Calculations with PET-OMat-S in UPET, carried out for one candidate at a time, are used to find which of 11 crystals that contain indium has a transverse speed of sound of 2.41 km/s within 0.06 km/s.

Earlier calculations give the mean nearest-neighbour distance of each candidate, as listed in the following table.

| candidate | structure | mean nearest-neighbour distance (Å) |
|---|---|---|
| InCuSeS | C2 | 2.418 |
| LiInSe2 | I-42d | 2.587 |
| AlIn7AsN7 | Pm | 2.143 |
| Ga3InSb4 | P3m1 | 2.718 |
| In2B2AsP3 | Pm | 2.160 |
| Al2Ga3InN6 | P31m | 1.947 |
| Al3InSb3As | Cm | 2.624 |
| Sc2Ga3InN6 | P31m | 2.010 |
| In2CdSnP4 | I-42m | 2.561 |
| Ga3In3SbAsP4 | Pm | 2.489 |
| InCuTeS | Cc | 2.447 |

Earlier results for crystals that contain indium show that those with a larger mean nearest-neighbour distance mostly have a lower transverse speed of sound. This trend guides the choice of candidates.

The search begins with Sc2Ga3InN6, whose transverse speed of sound comes out as 3.49 km/s. The value lies above the target. The search therefore moves to InCuSeS, with a larger mean nearest-neighbour distance of 2.418 Å, and obtains 1.98 km/s. As the result falls short of the target, the next candidate has a smaller mean nearest-neighbour distance. This is In2B2AsP3, at 2.160 Å, which gives 2.40 km/s. This crystal thus meets the target of 2.41 km/s within the tolerance and ends the search after three runs.